Density of MgCo6Si4Ge2 (P3m1) as a function of biaxial strain in the (0001) plane

Problem: find the biaxial strain in the (0001) plane for which the density of MgCo6Si4Ge2 (P3m1) equals 6.632 g/cm³ within a tolerance of 0.020 g/cm³. Calculations use SevenNet-l3i5 in SevenNet. Consider only -2, -1, 0, +1 and +2 %, since runs at any other setting are not possible here.

At 0 %, the calculation yields 6.538 g/cm³. With the value too low, the next setting is chosen on the side indicated by the fact that stretching a crystal usually lowers its density. This is -2 %, and the result is 6.741 g/cm³. A straight line through the last two runs reaches the target at about -0.9 %. The nearest available setting is -1 %, which gives 6.638 g/cm³. This meets the target of 6.632 g/cm³ within the tolerance. The search ends after three runs.